## Search over strain along [001] under uniaxial stress for a target mean nearest-neighbour distance of RuGe (CsCl type)

At which strain along [001] under uniaxial stress does the mean nearest-neighbour distance of RuGe (CsCl type) reach 2.6349 Å, within 0.0010 Å? This is determined by calculations with PET-OMat-S in UPET 0.3.1. The available settings are limited to -2.4, -1.2, 0, +1.2 and +2.4 %.

A first run at 0 % gives 2.6287 Å. The value so far is too low. Since stretching a crystal usually moves its atoms apart, the next setting was taken on the side this indicates: +1.2 %, which gave 2.6345 Å. This meets the target of 2.6349 Å within the tolerance. No further runs were made.